### The biaxial strain in the (0001) plane at which SiSn (P3m1) reaches a given minimum direct gap

The runs below search for the biaxial strain in the (0001) plane that gives SiSn (P3m1) a minimum direct gap of 0.52 eV, allowing 0.01 eV either way. They were done with r2SCAN in GPAW 26.7.0. All crystal structures in this set come from an earlier relaxation with PBE. Within this data set, results can only be looked up at -1.5, -1, -0.5 and 0 %.

The first setting tried is 0 %, and the result is 0.45 eV. The first run used a setting at one end of the available range, and its value came out too low. Only settings on one side of it remain, so the next run uses -1 %. It gives 0.60 eV. A linear estimate from the last two runs gives about -0.47 %. The next run is therefore at -0.5 %, the nearest available setting, and the result is 0.52 eV. Since this falls within the tolerance, the search is complete.